Exercise: which of 12 tin-doped crystals has a substitution energy of 1.7 eV, within 0.2 eV? The substitution energy is calculated with r2SCAN in the unnamed plane-wave code, one candidate at a time.

Below, distance to the site's neighbours for each candidate, taken from earlier calculations.

```
candidate   crystal structure                      defect  mean distance to neighbours (Å)
MnGaGe                 P4/nmm  Sn-doped, cell of 24 atoms                             2.83
MgGeN2                 Pna2_1  Sn-doped, cell of 32 atoms                             2.04
Ti2CuSb3                P-4m2  Sn-doped, cell of 24 atoms                             2.91
Y3InN4                 I4/mmm  Sn-doped, cell of 32 atoms                             2.41
GaTe                rock salt  Sn-doped, cell of 54 atoms                             3.04
Mg2TaN3                  C2/m  Sn-doped, cell of 36 atoms                             2.18
MnAl12                   Im-3  Sn-doped, cell of 26 atoms                             2.86
AlIn5Sb2P4               P3m1  Sn-doped, cell of 36 atoms                             2.73
Pb2SeS                 P4/mmm  Sn-doped, cell of 32 atoms                             3.02
NiSi                    P2_13  Sn-doped, cell of 32 atoms                             2.55
Y2AgAuO4                P-6m2  Sn-doped, cell of 32 atoms                             2.17
ScGaSiGeO7                 P1  Sn-doped, cell of 44 atoms                             1.99
```

Use the trend found earlier for tin-doped crystals: a larger distance to the site's neighbours mostly means a lower substitution energy.

Candidate 1 is Sn-doped Mg2TaN3, which gives 6.0 eV. To bring the value down, we choose a larger distance to the site's neighbours. Sn-doped Ti2CuSb3 has 2.91 Å and gives 0.7 eV. Linear estimate from the last two results: a distance to the site's neighbours of about 2.77 Å. The closest remaining candidate is Sn-doped AlIn5Sb2P4, at 2.73 Å. It gives 0.6 eV. The result for Sn-doped AlIn5Sb2P4 moved away from the target, against the rule of thumb, so distance to the site's neighbours is not all that counts. The search goes on. Since the value is too low, Sn-doped NiSi follows, its distance to the site's neighbours being smaller at 2.55 Å. It yields 1.6 eV. Its value matches 1.7 eV within the tolerance, so this is the crystal looked for.